**Which of the crystals of three elements has the effective electron mass I was after**

The question is which of 8 crystals of three elements has an effective electron mass of 0.313 mₑ, within 0.009 mₑ. I calculated the effective electron mass one candidate at a time with RPBE+D3 in VASP. All geometries had been relaxed with PBE+D3(BJ) before I ran these calculations. Earlier calculations give the minimum direct gap of each candidate, listed in the table below.

\begin{tabular}{lrr}
\hline
candidate & structure & minimum direct gap (eV) \\
\hline
ZnCdBr4 & C2/m & 3.21 \\
MgSn3O4 & Amm2 & 2.08 \\
In2Cd2O5 & P-3m1 & 0.68 \\
HgIBr & P-4m2 & 0.99 \\
ZnCdCl4 & C2/m & 4.07 \\
HgIF & P-4m2 & 0.72 \\
SiGe2P3 & Cm & 0.44 \\
LiBiCl4 & C2/m & 3.14 \\
\hline
\end{tabular}

For crystals of three elements, earlier results show that those with a larger minimum direct gap mostly have a larger effective electron mass, so I used that to guide the choice.

The first candidate is In2Cd2O5, and its effective electron mass comes out as 0.166 mₑ. To bring the value up, MgSn3O4 is chosen for its larger minimum direct gap (2.08 eV). Result: 0.313 mₑ. This crystal is the one I was searching for.